The question is which of 11 crystals of four elements has a density of 3.93 g/cm³, within 0.30 g/cm³. Candidates were calculated one after another with PBE using VASP. Known values of mean atomic mass for the candidates are given in the table.

| candidate | structure | mean atomic mass (u) |
|---|---|---|
| Y2Ru2SiGe | Pmn2_1 | 80 |
| YSc8InN10 | P-1 | 35 |
| Hf2TiNbN4 | I-4m2 | 69 |
| ZrHfTi2O8 | P-4m2 | 41 |
| GaInBN3 | Cm | 40 |
| Ta3Nb3P4N2 | C2 | 81 |
| Ti2Cu3IrW2 | I4mm | 106 |
| Sc2ZrSiO7 | Cm | 29 |
| CaZnCd2O4 | Pm | 49 |
| Sr2RuSnO6 | I4/m | 49 |
| LaSc2FeO6 | R32 | 38 |

For crystals of four elements, earlier results indicate that the density is mostly higher where the mean atomic mass is higher. This was taken into account when the candidates were chosen.

A value of 7.21 g/cm³ was obtained for the first candidate, Y2Ru2SiGe.

Too high a result led to the choice of a crystal with a lower mean atomic mass, namely Sr2RuSnO6 (49 u), which yielded 6.18 g/cm³.

The target having been exceeded, Sc2ZrSiO7 was chosen for its lower mean atomic mass of 29 u. Its calculation gave 3.60 g/cm³.

Drawing a straight line through the last two results gives a mean atomic mass of about 32 u. Calculation of YSc8InN10, the nearest remaining candidate at 35 u, yielded 4.86 g/cm³.

The search for a crystal with a target of 3.93 g/cm³ ended without success. It was inferred from the results and from the guiding rule that the mean atomic mass of such a crystal should lie between 29 u and 35 u. No untried candidate was available in this range, and the closest result recorded was Sc2ZrSiO7's, at 3.60 g/cm³.